The mean nearest-neighbour distance of In6SbAs2P3 (P3m1) depends on the biaxial strain in the (0001) plane. The setting at which it reaches 2.596 Å, within 0.001 Å, is located here by calculations with GFN1-xTB in tblite 0.8.0. The available settings are restricted to -1.5, -1, -0.5 and 0 %, and no intermediate values can be computed.

At 0 %, the starting point, the result is 2.605 Å. The next run uses -1 % and gives 2.599 Å. This setting was chosen because the value so far was too high, and stretching a crystal usually moves its atoms apart. A linear estimate from the last two results places the target near -1.50 %. The run is therefore made at -1.5 %, the closest setting available, and yields 2.596 Å. The result is thus close enough to the target, and the search is complete after three runs.